Which biaxial strain in the (001) plane gives MnNiF4 (Cmmm) an in-plane stress of 1.2 GPa? We accept results within 0.3 GPa. The calculations use VASP with PBEsol. We can only run the calculation at -2, -1, +1 and +2 %. No other settings are available.

We start at +2 %. The result is 2.8 GPa. With the value too high, and knowing that more stretching needs more tensile stress, we choose -1 %. This run gives -1.5 GPa.

We draw a straight line through the last two results. It meets the target near +0.9 %. We run at +1 %, the closest setting, and get 1.4 GPa. That is within the tolerance, so the search stops here.